Which of 16 films that contain strontium has a surface energy of 0.36 J/m², within 0.04 J/m²? The surface energy is calculated for one candidate at a time, with PBEsol in VASP 6.6.1. Earlier calculations provide the mean nearest-neighbour distance of all candidates. They are collected in the table below.

```
candidate,crystal structure,film,mean nearest-neighbour distance (Å)
SrPd2BiP(110),I4mm,4.4 Å,2.52
K5Sr2Bi3(100),I4/mmm,8.6 Å,3.48
SrNi2Ge2(100),I4/mmm,6.2 Å,2.46
SrZnAsF(100),P4/nmm,6.1 Å,2.41
Sr2HfTiO6(100),I4/m,11.2 Å,2.04
SrS(001),rock salt,12.0 Å,2.95
BaSrHf2O6(100),I-42m,8.7 Å,2.12
SrPdPtAs2(110),P4/nmm,6.6 Å,2.60
SrPd2Ge2(100),I4/mmm,4.4 Å,2.57
SrF2(111),fluorite,13.3 Å,2.48
SrCO3(001),Pnma,8.4 Å,1.53
SrLi4N2(110),I4_1/amd,4.0 Å,1.99
Sr2ZrHfO6(100),I4/m,11.5 Å,2.11
SrCd2SbP(11-20),P3m1,9.0 Å,2.74
BaSrO2(11-20),P-6m2,7.3 Å,2.42
SrZn2SbAs(11-20),P3m1,8.7 Å,2.63
```

For films that contain strontium, earlier results link a larger mean nearest-neighbour distance with a lower surface energy in most cases. The choice of the next candidate followed this rule.

First, SrZnAsF(100) is tried. It gives a surface energy of 0.79 J/m².

This lies above the target. A larger mean nearest-neighbour distance is needed. SrS(001) has 2.95 Å and gives 0.44 J/m².

The result is above the target. So the next candidate has a larger mean nearest-neighbour distance: K5Sr2Bi3(100), at 3.48 Å. It gives 0.36 J/m².

This is the crystal that was looked for. No further crystals were checked.